## On the elastic constant C11 of crystals that contain oxygen and the choice of a crystal with a set value

Which of 8 crystals that contain oxygen comes to an elastic constant C11 of 39.2 GPa, within 6.0 GPa, was determined through successive PBEsol calculations in Quantum ESPRESSO 7.5, one candidate per run.

For each candidate, the volume per atom had already been calculated. These values are as follows.

```
candidate     structure  volume per atom (Å³)
MgZn3O4           P-43m                  11.8
RbO2             I4/mmm                  18.8
Na2O       antifluorite                  14.0
Ag2O       antifluorite                  15.0
LiBiO3              R-3                  12.5
HfO2             rutile                  12.4
Ba2LiBrO6         Fm-3m                  13.0
MgAlInO4            R3m                  11.2
```

Among crystals that contain oxygen, a larger volume per atom has in earlier results mostly gone with a lower elastic constant C11, which served as a guide in choosing the next candidate.

A calculation for Na2O, the first candidate, yields 107.4 GPa. Since the value exceeds the target, the next candidate is Ag2O, whose volume per atom is larger at 15.0 Å³. Its result is 143.2 GPa. For Ag2O, the value went in the opposite direction to that expected, so the volume per atom alone does not determine the outcome. Since the value exceeds the target, the next candidate is RbO2, whose volume per atom is larger at 18.8 Å³. Its result is 37.5 GPa. Its result meets the target of 39.2 GPa within the tolerance, which identifies it as the crystal sought.